### Matching a target band gap among crystals that contain oxygen

Here we search 12 crystals that contain oxygen for a band gap of 1.5 eV, to within 0.2 eV. Each candidate is calculated in turn with revPBE+D3(BJ), using CP2K. For the record, PBE was used to relax the crystal structures before these values were calculated. For every candidate, the mean atomic mass is known in advance, as the table shows.

```
candidate	structure	mean atomic mass (u)
CuO	P4_2/mmc	39.8
Si2GeO6	C222	25.0
La2SO6	C2/c	45.1
Sb2AsPO10	C2	36.4
CaMgO2	R-3m	24.1
Ca2SnPbO6	P4/mmm	50.2
LaAl2BiO6	R32	49.8
Sn3PbO8	Cmmm	57.6
LaGaO3	R-3c	51.3
GaAgSn2O6	R3	51.1
AlGa3O6	Cm	33.2
Mg5ZnO6	C2/m	23.6
```

In earlier results for crystals that contain oxygen, a smaller band gap mostly came with a higher mean atomic mass, so the mean atomic mass serves as a guide.

The first candidate is Mg5ZnO6, with a band gap of 3.5 eV. That is too high, so a crystal with a higher mean atomic mass is next: Sb2AsPO10, whose mean atomic mass is 36.4 u. It gives 2.0 eV. The last two results, taken on a straight line, suggest a mean atomic mass of roughly 40.7 u. Nearest to that among the rest is CuO (39.8 u), giving 0.0 eV. Result: no crystal found. The expected mean atomic mass is somewhere between 36.4 u and 39.8 u, going by the data so far and the rule used to pick candidates. No untried candidate lies in that interval. For reference, the closest value came from Sb2AsPO10: 2.0 eV.